Question: which of 17 crystals of space group I4/mmm has a maximum zone-centre phonon frequency without LO shift of 188 cm⁻¹, within 10 cm⁻¹? Method: r2SCAN in VASP, one candidate per run.

Each candidate is listed below with its mean atomic mass, which is already known.

| candidate | mean atomic mass (u) |
|---|---|
| TaSi2 | 79.04 |
| Zr2Ag | 96.77 |
| K2CaF4 | 27.75 |
| TaAl3 | 65.47 |
| V2In | 72.23 |
| SrNi2As2 | 70.97 |
| V2Ga | 57.20 |
| Al3Mo | 44.22 |
| NbPt2 | 161.02 |
| V2Al | 42.96 |
| BaCu2S2 | 65.71 |
| Au3Sn | 177.41 |
| InNiSn | 97.41 |
| Ca4Sb2O | 59.98 |
| NiAuSn | 124.79 |
| AlRh2 | 77.60 |
| Ti2N2O | 27.95 |

For crystals of space group I4/mmm, the maximum zone-centre phonon frequency without LO shift mostly falls as the mean atomic mass rises. Earlier results show this. The choice of the next candidate follows it.

The first candidate is BaCu2S2. Its maximum zone-centre phonon frequency without LO shift comes out at 297 cm⁻¹. Too high. Zr2Ag is chosen next for its higher mean atomic mass of 96.77 u. The result is 207 cm⁻¹. A straight line through the last two results puts the target at a mean atomic mass of about 103.33 u. Of the candidates left, InNiSn comes nearest, with 97.41 u. It gives 188 cm⁻¹. The crystal meets the target. No further candidates are needed.